### CdS (zinc blende): setting the density through the choice of biaxial strain in the (110) plane

Which biaxial strain in the (110) plane brings the density of CdS (zinc blende) to 4.59 g/cm³, within 0.01 g/cm³? Calculations with PET-OMat-S in UPET 0.3.1 can answer this. Please keep in mind that only -0.75, 0, +0.75 and +1.5 % can be computed. Intermediate settings are not accessible.

At +1.5 %, the calculation gives 4.51 g/cm³.

Because stretching a crystal usually lowers its density, and the current value is too low, the appropriate next step is +0.75 %. The run there gives 4.55 g/cm³.

Linearly, the target would be reached at about 0.00 %. The nearest setting available is 0 %, and it yields 4.59 g/cm³.

This lies within the tolerance, so the search ends here.